Which of 11 crystals that contain oxygen has a maximum zone-centre phonon frequency without LO shift of 322.65 cm⁻¹, within 20.00 cm⁻¹? To answer this, candidates are calculated one after another with r2SCAN+D3(BJ) in the unnamed code.

Values of volume per atom from earlier calculations are collected for all candidates in the following table.

```
candidate          volume per atom (Å³)
H4CN2O (P-42_1m)                  8.752
Mg2SiO4 (P-3m1)                  10.283
ZrO2 (I4_1/amd)                  14.273
ZrSiO4 (I4_1/amd)                10.874
YTaO4 (P-4m2)                    11.289
PaYO4 (I4_1/amd)                 12.769
SrO (P6_3/mmc)                   20.091
LuYAl2O6 (Imm2)                   9.921
PaBr3O (C2/m)                    29.125
TiSiO4 (Cmmm)                     9.021
VClO (Pmmn)                      16.324
```

For crystals that contain oxygen, earlier results show that a larger volume per atom mostly goes with a lower maximum zone-centre phonon frequency without LO shift, and the choice of candidates followed this trend.

ZrSiO4 is calculated first, with a result of 1020.46 cm⁻¹.

Too high, so a crystal with a larger volume per atom is tried: VClO, at 16.324 Å³, which gives 587.98 cm⁻¹.

The last two results give a linear estimate of about 19.668 Å³ for the volume per atom. Among the candidates left, SrO is closest with 20.091 Å³, and its result is 325.47 cm⁻¹.

The result matches the target of 322.65 cm⁻¹ within the tolerance, so this crystal is the one sought.